The aim here is to find the biaxial strain in the (001) plane for which NiCu4PdSn2 (Pmm2) has a volume per atom of 13.79 Å³, within 0.01 Å³, using PBEsol calculations in VASP. Runs are limited to -3, -2, -1 and 0 %, and no intermediate settings are available.

Starting at -3 %, we obtain 13.61 Å³.

Physically, stretching a crystal usually gives it more volume. As the value so far is too low, the next run was made with -1 %, which yields 13.79 Å³.

The deviation from the target is now within the tolerance. In all, two runs were made.